We looked for the biaxial strain in the (10-10) plane at which the Fermi velocity of PtIr (R-3m) comes to 4.632 ×10⁵ m/s, allowing a tolerance of 0.030 ×10⁵ m/s. Each run used PBEsol in VASP. Calculations are available only at the following settings: -1.5, 0, +1.5 and +3 %.

Starting from 0 %, the first result is 4.877 ×10⁵ m/s. Too high so far, and one point is not enough to choose a direction. The second run, at −1.5 %, gives 5.132 ×10⁵ m/s. A straight-line estimate through the last two runs lands at about +1.4 %. Since +1.5 % is the nearest available setting, that was run next, giving 4.641 ×10⁵ m/s. At +1.5 % the result is 4.641 ×10⁵ m/s, close enough to 4.632 ×10⁵ m/s. The search took three runs.

The runs described in this entry are summarised below, in the order in which they were run.

```
strain (%)  mean Fermi velocity (×10⁵ m/s)
0                                    4.877
−1.5                                 5.132
1.5                                  4.641
```